The minimum direct gap of TiGeO4 (P-4m2) as a function of pressure

For TiGeO4 (P-4m2), we seek the pressure at which the minimum direct gap comes to 1.97 eV within 0.01 eV, using PW91 calculations in GPAW 26.7.0. The crystal structures had been relaxed beforehand with PBE. Calculations are available only at 0, 2, 4 and 8 GPa, so the answer must be chosen from these settings.

The search begins at 0 GPa with a value of 1.95 eV. The opening run, at the outermost setting, returned a value that is too low. The remaining candidates all lie on one side of it, so 4 GPa follows, with a result of 1.99 eV.

A linear estimate places the target at about 2.0 GPa. At 2 GPa, the nearest available setting, the result is 1.97 eV. The target of 1.97 eV is thereby reached within the tolerance, after three runs in total.